# Crystals that contain lead with a chosen mean nearest-neighbour distance

Here we look for a crystal among 10 crystals that contain lead with a mean nearest-neighbour distance of 3.0599 Å, within 0.0400 Å, calculating the mean nearest-neighbour distance with PBE in VASP 6.6.1 candidate by candidate.

Each candidate's mean atomic mass is already available, as listed here.

```
candidate           mean atomic mass (u)
ZnPb (R-3m)                        136.3
Ba3PbSe4 (Pm-3m)                   116.9
HfFe2PbO6 (R32)                     59.3
Si10GePb (Cm)                       46.7
Ga2PbO4 (Ama2)                      58.7
Si3Ge2PbC2 (P3m1)                   57.6
SnPbTeS (C2/m)                     121.4
Ba2RuPbO6 (P4/mmm)                  67.9
PbSO3 (P2_1/m)                      57.5
NbSnPbC (P3m1)                     107.7
```

The choice here is guided by earlier results for crystals that contain lead, where a higher mean atomic mass has mostly come with a larger mean nearest-neighbour distance.

The search starts with SnPbTeS, which gives 3.0152 Å.

The value falls short, so the search turns to ZnPb, whose mean atomic mass is higher at 136.3 u. Its result is 3.0355 Å.

That is close enough to 3.0599 Å, which makes this the crystal the search was after.